The aim here is to find the pressure at which NiPt3Si3Ge (Pm) has a lattice parameter a of 5.51 Å, to within 0.01 Å. The runs were done with PET-OMat-S in UPET. Calculations are available only at the following settings: 0, 2.5, 5 and 7.5 GPa.

Starting from 0 GPa, the first result is 5.56 Å. The value so far is too high. Since pressure usually shortens the lattice parameters, the next setting to try is 5 GPa, which gives 5.51 Å. That is close enough to the target of 5.51 Å, and the search ends.